### Looking among crystals that contain calcium for one with a given elastic constant C11

Here 12 crystals that contain calcium are screened for an elastic constant C11 of 295.29 GPa, with a tolerance of 8.00 GPa, by calculating one candidate after the other with PET-OMat-S in UPET. The table below lists the volume per atom for each candidate, taken from earlier calculations.

| candidate | structure | volume per atom (Å³) |
|---|---|---|
| CaRuO3 | cubic perovskite | 12.0 |
| Ca6PbBiN2 | Fm-3m | 23.8 |
| CaHgSn2 | P4/mmm | 26.4 |
| Ca4Mn2Ga2O11 | P4/mmm | 11.7 |
| BaCaLi2As2 | P-3m1 | 23.9 |
| CaAuSb | P6_3mc | 25.5 |
| CaIr2As2 | I4/mmm | 19.5 |
| CaZnSn2 | P4/mmm | 24.7 |
| Ca2Sn2Pb3Sb | P-4m2 | 29.2 |
| Ca2SnPb3Sb2 | P-4m2 | 29.4 |
| SrCaCo2O4 | P4/mmm | 13.1 |
| CaMg2 | P6_3/mmc | 28.2 |

For crystals that contain calcium, earlier results show that the elastic constant C11 is mostly lower where the volume per atom is larger, so the search follows that trend. For the first candidate, CaHgSn2, the calculated elastic constant C11 is 60.54 GPa. As the result lies below the target, the search continues with Ca4Mn2Ga2O11, where the volume per atom is smaller at 11.7 Å³, and obtains 293.90 GPa. This is the one we were after, which ends the search after two runs.